**Tuning the maximum zone-centre phonon frequency without LO shift of YScGaN3 (P3m1) by biaxial strain in the (0001) plane**

We looked for the biaxial strain in the (0001) plane at which YScGaN3 (P3m1) has a maximum zone-centre phonon frequency without LO shift of 656.56 cm⁻¹, to within 2.00 cm⁻¹, using PBEsol in VASP 6.6.1. Calculations could be set up at -3.6, -2.4, -1.2 and 0 % and at no other settings.

The first run, at −1.2 %, gave 625.81 cm⁻¹. The value was below the target. Since the direction was not yet known, we tried −2.4 % next and got 640.35 cm⁻¹.

From a linear estimate through the last two runs, the target lay at about −3.7 %. We ran the nearest available setting, −3.6 %, and got 655.27 cm⁻¹. The value was within the tolerance, so we stopped after three runs.